Finding a target maximum zone-centre phonon frequency without LO shift among crystals of two elements

The task here is to find, among 10 crystals of two elements, a crystal whose maximum zone-centre phonon frequency without LO shift is 1249 cm⁻¹ within 20 cm⁻¹. Each candidate is calculated in turn with PET-OMAD-S in UPET. The table below gives the mean atomic mass of each candidate, which is known beforehand.

```
candidate	structure	mean atomic mass (u)
RuO2	rutile	44
LiI	zinc blende	67
Ga3Cu2	P-3m1	67
RuMo	P4/mmm	99
Mg2Al5	C2/m	26
LaSi2	I4_1/amd	65
Al5Cu	Pmmm	33
SiO2	P6_3/mmc	20
Ta8Au	I4/mmm	183
WSe3	P2_1/c	105
```

Among crystals of two elements, a higher mean atomic mass mostly goes with a lower maximum zone-centre phonon frequency without LO shift, as earlier results show. This tells us which candidates to try first.

For RuMo, the first candidate, the calculation yields 220 cm⁻¹. This is too low, so the next candidate should have a lower mean atomic mass. We take SiO2, with a mean atomic mass of 20 u, and obtain 1238 cm⁻¹. SiO2 meets the target with 1238 cm⁻¹, after two runs.